### Mean nearest-neighbour distance of SrSnO3 (cubic perovskite) as a function of pressure

Calculations with WC in SIESTA 5.4.2 are used to find the pressure at which SrSnO3 (cubic perovskite) attains a mean nearest-neighbour distance of 2.1770 Å, to within 0.0030 Å. Runs can be carried out at 0, 4, 8 and 16 GPa, and at no other setting.

The opening run is made at 0 GPa and gives 2.2122 Å. It is known that pressure usually brings the atoms closer together. As the result so far is too high, the search moves to 8 GPa, where the value is 2.1789 Å. With the result inside the tolerance, the search is complete after two runs.